# Search for the strain along [11-20] under uniaxial stress that gives Ge3Sn (R3m) a target density

The question is at which strain along [11-20] under uniaxial stress the density of Ge3Sn (R3m) reaches 5.281 g/cm³, within 0.005 g/cm³. Calculations with SevenNet-l3i5 in SevenNet answer it. Calculations can be performed at -3, -1.5, 0, +1.5 and +3 % and at no other setting.

Run 1: 0 %. Result: 5.306 g/cm³.

Status: the value is too high. Known relation: stretching a crystal usually lowers its density. Next setting: +1.5 %. Result: 5.281 g/cm³. This lies within the tolerance. The search ends after two runs.